The aim of this search is to find which of 10 crystals of space group Imm2 that contain phosphorus has a maximum zone-centre phonon frequency without LO shift of 442.9 cm⁻¹, within 5.0 cm⁻¹. The maximum zone-centre phonon frequency without LO shift is calculated with PBEsol in the unnamed code for one candidate at a time.

Earlier calculations provide the bulk modulus of each candidate, and the table below summarises them.

```
candidate   bulk modulus (GPa)
AuSi2P3                    103
AlGa2AsP2                   80
Ga3As2P                     74
In5AsP4                     64
In3AsP2                     63
Al2Ga2InP5                  82
In5SbAs2P2                  56
Ga5AsP3N                    92
Ga5As2P3                    78
Al5AsP4                     84
```

Among crystals of space group Imm2 that contain phosphorus, earlier results show that those with a higher bulk modulus mostly also have a higher maximum zone-centre phonon frequency without LO shift. This trend guided the choice of candidates.

1. For AuSi2P3, the first candidate, the maximum zone-centre phonon frequency without LO shift is 513.8 cm⁻¹.
2. Since the result lies above the target, the next candidate should have a lower bulk modulus. This is Ga5AsP3N, with 92 GPa, and its calculation gives 449.2 cm⁻¹.
3. With the result too high, Al5AsP4 is chosen next for its lower bulk modulus of 84 GPa. It gives 442.6 cm⁻¹.

This crystal therefore meets the target of 442.9 cm⁻¹, and no further candidates need to be examined.